### Searching crystals of space group I4/mmm that contain nickel for a target density of states near the Fermi level

We look for a crystal with a density of states near the Fermi level of 1.359 states/eV per atom, allowing 0.040 states/eV per atom, among 10 crystals of space group I4/mmm that contain nickel. One candidate at a time is calculated with PBEsol in Quantum ESPRESSO 7.5. Before the search begins, the mean atomic mass is already available for every candidate, as shown below.

```
candidate  mean atomic mass (u)
TaAl2Ni                   73.40
Ni3Cu                     59.91
In2NiO4                   50.33
NbNi3                     67.25
Al4Ni                     33.32
MnNi3                     57.75
Al5Ni2                    36.04
AlCo2Ni                   50.89
TaGa2Ni                   94.77
TaIn2Ni                  117.32
```

Within crystals of space group I4/mmm that contain nickel, the density of states near the Fermi level has mostly been higher where the mean atomic mass is higher, according to earlier results. This rule, limited to crystals of space group I4/mmm that contain nickel, steers the choice of candidates.

The search starts with NbNi3, which gives 0.416 states/eV per atom.

The value is too low. A higher mean atomic mass should help, so TaIn2Ni (117.32 u) is next. Its result is 1.355 states/eV per atom.

This crystal is the one that was looked for, so the search ends here.